# Finding the strain along [001] under uniaxial stress that gives Mg3MnO4 (C2/m) a chosen transverse strain

The transverse strain of Mg3MnO4 (C2/m) is to be brought to −0.327 %, within 0.030 %, by a suitable choice of strain along [001] under uniaxial stress. The calculations use PET-OMat-S in UPET. Only the settings -1.5, -0.75, +0.75 and +1.5 % are available for runs.

The first run, at −1.5 %, gives 0.335 %. It is known that a crystal that is stretched in one direction usually shrinks across it. As the value obtained so far is too high, the search moves to −0.75 %, and the result there is 0.163 %.

Drawing a straight line through the two latest points puts the target at roughly +1.39 %. At +1.5 %, the nearest available setting, the result is −0.319 %. This meets the target of −0.327 % within the tolerance, and no further runs are needed.